Selecting a crystal by minimum direct gap from a set of crystals that contain caesium

Using PBE calculations in Elk, one crystal at a time, we look among 10 crystals that contain caesium for a minimum direct gap of 3.84 eV, within 0.20 eV. The crystal structures used here had been relaxed beforehand with another method, PBEsol.

For each candidate we already know the mean atomic mass, as shown in the following table.

```
candidate                   mean atomic mass (u)
CsAgF2 (P4/mmm)                               70
CsBrF (I4/mmm)                                77
CsAgClF (P4/mmm)                              74
Cs2SnBr6 (Fm-3m)                              96
CsGeI3 (R3m)                                 117
CsPbBr3 (cubic perovskite)                   116
CsF (rock salt)                               76
CsYF4 (R-3m)                                  50
CsCdI2Br (Pmmm)                              116
Cs2PtH6 (Fm-3m)                               52
```

For crystals that contain caesium, earlier results indicate that mean atomic mass and minimum direct gap mostly run against each other. A higher mean atomic mass tends to mean a smaller value of minimum direct gap, and we let this steer the search. Beginning with CsBrF, we find 2.71 eV. Since the result is too low, we choose CsAgF2, whose mean atomic mass of 70 u is lower. The calculation gives 1.85 eV. The step to CsAgF2 went against the rule of thumb and away from the target. The mean atomic mass alone does not settle the matter, so we go on. We are below the target and therefore move to a lower mean atomic mass. For CsYF4, at 50 u, we find 7.34 eV. We are above the target and therefore move to a higher mean atomic mass. For Cs2PtH6, at 52 u, we find 3.89 eV. The result meets the condition, so this is the crystal sought, found after four runs.